The question is which biaxial strain in the (11-20) plane brings the band gap of MgAl2C2 (P-3m1) to 3.00 eV, within 0.01 eV. It is answered by GLLB-SC calculations carried out with GPAW 26.7.0. The crystal structures had been relaxed with PBEsol before these calculations. Runs are available at -2.4, -1.6, -0.8 and 0 % and at no intermediate or further settings.

Starting at 0 %, the calculated value is 3.15 eV.

The first run used a setting at one end of the available range, and the result was too high. Only settings on one side are therefore left, and -0.8 % was run next. It gave 3.11 eV.

A linear estimate from the last two results gives about -3.00 %. The closest setting that can be used is -2.4 %, and it gives 2.98 eV.

The next setting, -1.6 %, lies between -2.4 % and -0.8 %, where the results are on either side of the target. It gives 3.04 eV.

Since -2.4 % and -1.6 % are neighbours and their results bracket 3.00 eV without either falling within the tolerance, no setting satisfies the search. The nearest result, 2.98 eV, belongs to -2.4 %. By linear interpolation the target would be reached at about -2.13 %.